The question here is which of 10 magnesium-doped crystals reaches a change in volume per atom of 1.2 %, give or take 0.1 %. We calculated the change in volume per atom one candidate at a time, using r2SCAN+rVV10 in the unnamed plane-wave code. Earlier calculations give us the distance to the site's neighbours of each candidate, listed in the following table.

| candidate | crystal structure | defect | mean distance to neighbours (Å) |
|---|---|---|---|
| Sb2Te3 | R-3m | Mg-doped, cell of 35 atoms | 2.9899 |
| Fe | bcc | Mg-doped, cell of 32 atoms | 2.5396 |
| PbSe | rock salt | Mg-doped, cell of 32 atoms | 2.8768 |
| Si2Sn | P3m1 | Mg-doped, cell of 48 atoms | 2.6025 |
| Bi4Sb2Te8S | C2/m | Mg-doped, cell of 30 atoms | 2.9105 |
| PbTe | rock salt | Mg-doped, cell of 32 atoms | 3.0879 |
| ScAlGaInO6 | R3 | Mg-doped, cell of 40 atoms | 2.1116 |
| Si5Sn | P3m1 | Mg-doped, cell of 24 atoms | 2.6166 |
| Ge2Sb2Te5 | P-3m1 | Mg-doped, cell of 36 atoms | 2.8376 |
| MnAl2FeRh4 | P4/mmm | Mg-doped, cell of 32 atoms | 2.6170 |

Previous results for magnesium-doped crystals suggest that the distance to the site's neighbours and the change in volume per atom tend to move in opposite directions: a larger distance to the site's neighbours mostly means a smaller change in volume per atom. We let this guide our choice.

We started with Mg-doped Sb2Te3, which gives -1.2 %. The result is too low. Mg-doped Fe, with a distance to the site's neighbours of 2.5396 Å, is a candidate with a smaller distance to the site's neighbours, and it gives 1.2 %. That is close enough, so this is the one.